At which share of Zn replaced by Hg does the longitudinal speed of sound of ZnSe (wurtzite) come to 3.221 km/s, within 0.080 km/s? I tried to answer this with MACE-MPA-0 calculations in MACE. I could only run the calculations at 0, 25, 50, 75 and 100 %, so the answer has to come from those settings.

The first calculation, at 25 %, comes out at 3.663 km/s.

Too high, but a single run does not show which way the value moves. A second run at 50 % gives 3.263 km/s. This is within the tolerance, so the search is over.